PBE+D3 calculations in CP2K are used to find the strain along [100] under uniaxial stress that gives SrPb (Cmcm) a volume per atom of 36.60 Å³. A result within 0.03 Å³ counts as a match. The choice of setting is limited to -1, 0, +1 and +2 %.

The first calculation is done at 0 %. It gives 36.80 Å³. The last result was too high. The choice of the next setting follows from the fact that stretching a crystal usually gives it more volume. That setting is -1 %. It yields 36.61 Å³. This lies close enough to the target of 36.60 Å³. The search stops after two runs.